**Screening crystals of space group R-3 for Young's modulus**

The target is a Young's modulus of 131.4 GPa, within 4.0 GPa, among 13 crystals of space group R-3. Each candidate is calculated in turn with MACE-MPA-0, using MACE 0.3.16. Earlier calculations give the volume per atom of each candidate, as listed below.

| candidate | volume per atom (Å³) |
|---|---|
| TiHgB2O6 | 10.9 |
| MgNi4S6 | 15.0 |
| GePbB2O6 | 11.4 |
| ScFeBi2O6 | 13.7 |
| NbAg2OsO6 | 12.2 |
| Sc2SnPbO6 | 14.6 |
| Bi2TeO6 | 16.4 |
| Sc3BiO6 | 13.1 |
| Hg2GePbO6 | 13.0 |
| La2SnPbO6 | 16.7 |
| MgTiBi2O6 | 12.8 |
| Li2TaSbO6 | 10.9 |
| RbSn2Sb3O12 | 17.4 |

Earlier results for crystals of space group R-3 show that those with a larger volume per atom mostly have a lower Young's modulus. This guides the choice among the candidates. For MgNi4S6, the first candidate, the calculation gives 75.6 GPa. Since the result falls short of the target, MgTiBi2O6 follows, its volume per atom being smaller at 12.8 Å³. The result is 152.7 GPa. Joining the two latest results by a straight line points to a volume per atom of roughly 13.4 Å³. ScFeBi2O6, with 13.7 Å³, is nearest among those left and yields 131.3 GPa. This is the crystal the search was looking for, found after three runs.